## Finding a crystal with a given volume per atom among crystals that contain selenium

Which of 13 crystals that contain selenium has a volume per atom of 26.02 Å³, within 0.40 Å³? We calculated the volume per atom with SevenNet-0 in SevenNet 0.13.0, one candidate at a time.

The mean atomic mass of each candidate is known and given in the table.

```
candidate,structure,mean atomic mass (u)
GeSe,rock salt,75.8
Al6Se7,P2_1/m,55.0
Ti9Se2,Pbam,53.5
ZnSe,P6_3mc,72.2
Cd4Te3Se,R3m,113.9
Li2SeO4,Cmcm,22.4
Mg4Se3S,P-43m,45.8
InCuSeS,P-4,72.3
Rb2CdSeSO6,R-3m,44.6
Al2GeSe,I-42d,51.4
Zn4Se3S,P-43m,66.3
ScInSe2,R3m,79.4
CaCu2Se2,P-3m1,65.0
```

Among crystals that contain selenium, a higher mean atomic mass mostly goes with a larger volume per atom, according to earlier results. This trend guided the search. We began with Zn4Se3S, which gives 22.76 Å³. The result falls short of the target. ScInSe2, with its higher mean atomic mass of 79.4 u, gives 26.29 Å³. Its value matches 26.02 Å³ within the tolerance, so this crystal is the one we looked for.